Finding the share of Sn replaced by C that gives Sn (diamond) a specified volume per atom

This problem asks for the share of Sn replaced by C that brings the volume per atom of Sn (diamond) to 7.574 Å³, within 1.000 Å³. Each run is an r2SCAN calculation in VASP. A run may be performed at each of the settings 0, 12.5, 50, 87.5 and 100 %, but at no other setting.

At 0 %, the first calculation yields 35.370 Å³.

The first run, at the extreme setting, gave a value that was too high, which leaves only one direction open. The run at 12.5 % comes next and yields 29.732 Å³.

The straight line through the two most recent results meets the target at roughly 62 %. At 50 %, the nearest setting available, the result is 16.111 Å³.

Taking the last two runs and assuming a straight line, the target is expected near 74 %. The nearest possible setting is 87.5 %, and it gives 8.097 Å³.

This result is acceptable within the tolerance, which ends the search.

All of the runs discussed above appear in the following table, in chronological order.

```json
[
  {"share replaced (%)": 0, "volume per atom (Å³)": 35.370},
  {"share replaced (%)": 12.5, "volume per atom (Å³)": 29.732},
  {"share replaced (%)": 50, "volume per atom (Å³)": 16.111},
  {"share replaced (%)": 87.5, "volume per atom (Å³)": 8.097}
]
```